Among 10 scandium-doped crystals, which one comes to a maximum gap near the Fermi level of 3.659 eV, within 0.100 eV? To find out, r2SCAN calculations are run in the unnamed code, one crystal at a time. From previous calculations, the distances to the site's neighbours of the candidates are:

| candidate | crystal structure | defect | mean distance to neighbours (Å) |
|---|---|---|---|
| LiTaO3 | R3c | Sc-doped, cell of 70 atoms | 2.0764 |
| SrTiO3 | I4/mcm | Sc-doped, cell of 40 atoms | 2.6702 |
| Cu2ZnSnSe4 | I-4 | Sc-doped, cell of 40 atoms | 2.5750 |
| SrWO4 | I4_1/a | Sc-doped, cell of 24 atoms | 2.3137 |
| Ti2GaPt2Sb | I-42d | Sc-doped, cell of 24 atoms | 2.9188 |
| CaMoO4 | I4_1/a | Sc-doped, cell of 48 atoms | 2.2747 |
| Al2Ga3InN6 | P-4m2 | Sc-doped, cell of 48 atoms | 2.0692 |
| PbS | rock salt | Sc-doped, cell of 54 atoms | 2.6739 |
| Sr3V2O8 | R-3m | Sc-doped, cell of 52 atoms | 2.2071 |
| InSb | zinc blende | Sc-doped, cell of 32 atoms | 2.8413 |

Among scandium-doped crystals, a larger distance to the site's neighbours has mostly gone with a smaller maximum gap near the Fermi level in earlier results. The search uses this to pick candidates.

1. The first candidate is Sc-doped SrWO4, with a maximum gap near the Fermi level of 3.442 eV.
2. The result is too low. We move to a crystal with a smaller distance to the site's neighbours, Sc-doped CaMoO4 (2.2747 Å), which gives 3.301 eV.
3. Sc-doped CaMoO4 does not follow the rule of thumb: its result is further from the target. Other factors besides distance to the site's neighbours play a part, so we go on. Since the value lies below the target, we take Sc-doped LiTaO3, whose distance to the site's neighbours is smaller at 2.0764 Å. Its result is 3.646 eV.

Since this lies within the tolerance, the search ends with this crystal.